Which of 10 crystals that contain mercury has a Debye temperature of 178 K, within 6 K? This was determined by calculating the Debye temperature of one candidate at a time in UPET with PET-OMat-S.

For each candidate, volume per atom is already known from earlier calculations and is listed here:

```
candidate            volume per atom (Å³)
Cr12CdHgGe2 (Fm-3)                   12.9
Ga2HgTe4 (I-4)                       33.8
Mg3Zn2Hg3Se8 (Cmm2)                  27.4
Zn5HgS6 (P3m1)                       21.2
Cd3HgTeSeS2 (Amm2)                   29.7
HgAsSe2 (R-3m)                       23.9
MgCd3HgSe5 (Cm)                      29.5
Ac2ZnHg (Heusler)                    31.7
BaHg2SnSe4 (I222)                    30.9
Mg2Hg2Ge3PbAs8 (C2)                  27.2
```

For crystals that contain mercury, earlier results show that a larger volume per atom mostly goes with a lower Debye temperature. This was used to guide the choice.

A first calculation for BaHg2SnSe4 yields 151 K.

To bring the result up, MgCd3HgSe5 was tried, having a smaller volume per atom of 29.5 Å³. It gives 182 K.

This crystal meets the tolerance and is the one that was looked for.